**Setting the uniaxial stress of Mg2GeO4 (P-3m1) through the strain along [11-20] under uniaxial stress**

The goal is a uniaxial stress of 2.452 GPa for Mg2GeO4 (P-3m1), within 0.300 GPa. We look for the strain along [11-20] under uniaxial stress that gives it. The runs use PET-MAD-S 1.6+D3(BJ) in UPET 0.3.1. There are runs at -1.6, -0.8, +0.8 and +1.6 %. Those are the only settings we can use.

Start with -1.6 %. The value comes out at -2.692 GPa. The value came out too low. What we know is that more stretching needs more tensile stress. So +0.8 % is the sensible next step. It gives 1.195 GPa. The last two runs define a straight line. That line reaches the target around +1.58 %. So we go to +1.6 %, which gives 2.327 GPa. That is close enough to the target. The search took three runs.